### The formation energy of In2O3 (C2/m) as a function of share of In replaced by Al

The aim is to determine at which share of In replaced by Al the formation energy of In2O3 (C2/m) reaches −3.193 eV/atom, within 0.070 eV/atom. This is addressed with calculations at the MACE-MPA-0 level in MACE. Calculations are available only at 0, 25, 50, 75 and 100 %.

At 75 %, the starting point, the calculation gives −2.744 eV/atom. Since the result exceeds the target and the direction of the dependence is not yet known, a further run follows at 25 %. The result there is −1.947 eV/atom. The last step moved the value away from the target. The next run is therefore made on the other side, at 100 %, and gives −3.160 eV/atom. The target of −3.193 eV/atom is thus reached at 100 %, where the calculation gives −3.160 eV/atom.

The following table gives all runs in the order in which they were made.

```
share replaced (%)  formation energy (eV/atom)
75                                      −2.744
25                                      −1.947
100                                     −3.160
```